Task: find the strain along [110] under uniaxial stress that brings the density of AlAs (zinc blende) to 3.81 g/cm³. The result may deviate by 0.01 g/cm³. We compute with LDA in GPAW. The search is limited to the settings -3, -1.5, 0, +1.5 and +3 %.

The first run is at 0 %. It gives 3.78 g/cm³. The value so far is too low. We know that stretching a crystal usually lowers its density. The next setting is therefore -3 %. It gives 3.84 g/cm³. Draw a straight line through the last two points. It meets the target near -1.5 %. At -1.5 %, the closest setting, we get 3.81 g/cm³. This is within the tolerance. The search ends.